We search 12 films with (110) faces for a crystal whose electron affinity is 0.96 eV to within 0.10 eV. Each candidate is calculated separately with r2SCAN, using VASP. All calculations start from structures previously relaxed with PBE.

The table below gives the band gap for each candidate, taken from earlier calculations.

| candidate | crystal structure | film | band gap (eV) |
|---|---|---|---|
| GaN(110) | zinc blende | 9.6 Å | 1.800 |
| GaSb(110) | zinc blende | 13.2 Å | 0.612 |
| YScN2(110) | P4/mmm | 11.8 Å | 0.464 |
| ScN(110) | rock salt | 6.4 Å | 1.334 |
| ZnS(110) | zinc blende | 9.6 Å | 2.848 |
| SnC(110) | zinc blende | 9.0 Å, H-capped | 1.953 |
| CdSiAs2(110) | I-42d | 8.5 Å | 1.009 |
| CsI(110) | – | 10 Å, Cs at the surface | 3.968 |
| SiC(110) | zinc blende | 14.0 Å, H-capped | 2.048 |
| Mg3Zn2O5(110) | I4/mmm | 8.6 Å | 2.637 |
| CsRbClF(110) | P4mm | 6.3 Å | 5.411 |
| BaCl2(110) | fluorite | 7.7 Å | 5.308 |

The choice is guided by earlier results for films with (110) faces, in which a larger band gap mostly goes with a smaller electron affinity.

The first candidate is SiC(110), and its electron affinity comes out as 3.22 eV. This is too high, so we move to a crystal with a larger band gap: BaCl2(110), with 5.308 eV. It gives 0.95 eV. That is within the tolerance, so the search ends with this crystal.